Searching crystals that contain tin for a given effective electron mass

Here the search is over 9 crystals that contain tin for an effective electron mass of 0.394 mₑ, allowing 0.030 mₑ. The calculations are done one at a time with LDA+U in SIESTA. The band gap values below come from earlier calculations, one for each candidate.

| candidate | structure | band gap (eV) |
|---|---|---|
| TiSn2Pb3O9 | Pm | 1.520 |
| Li8SnPbO8 | Amm2 | 1.774 |
| LiTiSnSbO6 | R3 | 1.780 |
| Ca3Ti2SnO9 | Cmmm | 2.855 |
| SnSiO4 | Pmmm | 1.607 |
| ZrTiSn2O6 | P4mm | 1.500 |
| TiMn2SnO6 | R3 | 1.802 |
| Si3SnO8 | Immm | 3.535 |
| Sr2ZrSnO6 | I4/m | 3.991 |

Among crystals that contain tin, the earlier results show a trend: a larger band gap mostly comes with a larger effective electron mass. This tells us where to look.

1. The first candidate, LiTiSnSbO6, gives 1.014 mₑ.
2. Since the result is too high, I moved to a crystal with a smaller band gap, namely TiSn2Pb3O9 (1.520 eV), which gives 0.366 mₑ.

So this is the one, and the search ends after two runs.